Using Quantum ESPRESSO 7.5 with PBE, we search for the share of Ga replaced by In at which AlGa3As2P2 (Pm) has a mean nearest-neighbour distance of 2.507 Å, to within 0.005 Å. Runs can be done at 0, 33.3, 66.7 and 100 %, but not at any setting in between or beyond.

Our starting point is 33.3 %, which gives 2.444 Å. We are below the target, and with only one run we cannot say which way to go. Trying 66.7 % gives 2.465 Å. That moved in the right direction without getting there, so we go on to 100 % and get 2.506 Å. That is close enough to the target of 2.507 Å, so the search ends after three runs.